The strain normal to the plane of ZrTi3Si3Ge (Pm) depends on the biaxial strain in the (001) plane. We look for the setting that gives 1.2 %, within 0.2 %. Each run uses r2SCAN in VASP 6.6.1. We restrict the search to the settings we can compute, which are -2.4, -1.2, +1.2 and +2.4 %.

We start at +2.4 %. The result is -1.9 %. Here a crystal that is stretched in a plane usually gets thinner across it. Our result is too low, so -1.2 % is the sensible next step. It yields 1.1 %. This lies within the tolerance of the target, so the search ends.